**Strain along [100] under uniaxial stress required for a target minimum direct gap in Al3As2P (I-4m2)**

Al3As2P (I-4m2): the strain along [100] under uniaxial stress is sought at which the minimum direct gap equals 1.868 eV within 0.006 eV. Runs use RPBE in VASP. Runs are available only at -2.25, -1.5, -0.75 and 0 %.

Run 1 at 0 % yields 1.940 eV. Run one sat at the edge of the available settings and came out too high. With one side left to search, −1.5 % is next. Result: 1.867 eV. This meets the target of 1.868 eV within tolerance, so no further runs are needed.